This part looks for a crystal among 12 crystals that contain antimony whose bulk modulus is 44.0 GPa, with a tolerance of 3.0 GPa. Candidates are calculated one after the other with PBEsol, using SIESTA 5.4.2.

Earlier calculations give the mean nearest-neighbour distance for every candidate, as shown in the following table.

\begin{tabular}{lrr}
\hline
candidate & structure & mean nearest-neighbour distance (Å) \\
\hline
LiCuSb & P6\_3mc & 2.650 \\
YPtSb & half-Heusler & 2.829 \\
KSb2 & cubic Laves & 3.428 \\
LiZnSb & half-Heusler & 2.722 \\
Li4Zn4Sb3P & P-43m & 2.577 \\
YPdSb & half-Heusler & 2.826 \\
Al2SbAs & P3m1 & 2.529 \\
Al2SbAs & P-4m2 & 2.546 \\
InSb & zinc blende & 2.837 \\
Tl4Bi3Sb & I4/mmm & 3.360 \\
GaInSbN & R3m & 2.196 \\
NaSbTeSe & P2/m & 2.996 \\
\hline
\end{tabular}

Among crystals that contain antimony, the bulk modulus has mostly been found to decrease as the mean nearest-neighbour distance becomes larger in earlier results, so this helped decide which candidate to try next.

1. The first calculation is for Al2SbAs (P3m1) and gives 61.1 GPa.
2. This is too high, so the next candidate has a larger mean nearest-neighbour distance: YPdSb, with 2.826 Å. It gives 100.0 GPa.
3. The result for YPdSb does not follow the rule of thumb and lies further from the target. This means that other things besides the mean nearest-neighbour distance play a part, and the search goes on. Since the result is above the target, a crystal with a larger mean nearest-neighbour distance is chosen next. This is KSb2, whose mean nearest-neighbour distance is 3.428 Å, and it gives 33.6 GPa.
4. A linear estimate points to a mean nearest-neighbour distance of about 3.334 Å. Among the remaining crystals, Tl4Bi3Sb is closest (3.360 Å). For it, 45.5 GPa is found.

This matches the target of 44.0 GPa within the tolerance, so the search among the crystals ends here.